We search 12 crystals of space group R-3m for a density of 8.7 g/cm³, within 0.2 g/cm³, running MACE-MPA-0 in MACE 0.3.16 on a single candidate at each step. The table below lists the known mean atomic mass for every candidate.

| candidate | mean atomic mass (u) |
|---|---|
| Mn3Cu2O5 | 37.19 |
| FeNi3 | 57.98 |
| Ga2TeS | 74.78 |
| AlInP2 | 50.94 |
| SrHgO2 | 80.05 |
| BaBeTe2 | 100.39 |
| BaGeF6 | 40.49 |
| Al4InN5 | 29.28 |
| ZrHfN2 | 74.43 |
| Mg8ZnCdO10 | 26.61 |
| LiGa4Fe6 | 56.45 |
| ZrTiS4 | 44.56 |

For crystals of space group R-3m, earlier results indicate that the mean atomic mass and the density mostly rise together. The search therefore picks candidates by their mean atomic mass. We start with Al4InN5, which gives 5.2 g/cm³. The result lies below the target. We move to a higher mean atomic mass and take ZrHfN2 (74.43 u), which yields 10.3 g/cm³. A linear estimate from the last two results points to a mean atomic mass near 60.27 u. The closest remaining candidate is FeNi3, at 57.98 u, and it yields 8.6 g/cm³. That identifies the crystal in question, which ends the search after three runs.